At which biaxial strain in the (0001) plane does the mean nearest-neighbour distance of ScTiBi2O6 (R3) reach 2.046 Å, within 0.002 Å? I answered this with PET-MAD-S 1.6 calculations in UPET. The only settings available for runs are -4.5, -3, -1.5 and 0 %.

The first run, at 0 %, gives 2.062 Å. The result so far is too high. Since stretching a crystal usually moves its atoms apart, I moved to -1.5 %, which gives 2.052 Å. By a straight line through the two latest results the target lies at about -2.4 %. At -3 %, the closest available, I get 2.042 Å. I stopped here without a setting that works. The neighbours -3 % and -1.5 % give results on either side of 2.046 Å, and neither falls within the tolerance. -3 % comes closest with 2.042 Å. Interpolating linearly between them gives about -2.4 %.